The target is a minimum direct gap of 0.724 eV for CdTe (zinc blende), with a tolerance of 0.006 eV. The biaxial strain in the (001) plane is varied, and each setting is calculated with PBE+D3(BJ) in PySCF. The crystal structures were relaxed beforehand with another method, PBEsol. Only the values 0, +0.5, +1 and +1.5 % can be sampled in the calculations.

The starting point is 0 %. It gives 0.838 eV.
Run one used the outermost setting, and the value came out too high. The remaining settings are all on one side. The search moved to +1 %. This run gave 0.763 eV.
A linear estimate from the last two runs puts the target near +1.52 %. The closest setting is +1.5 %. It gives 0.727 eV.
This meets the target of 0.724 eV within the tolerance. The search ends.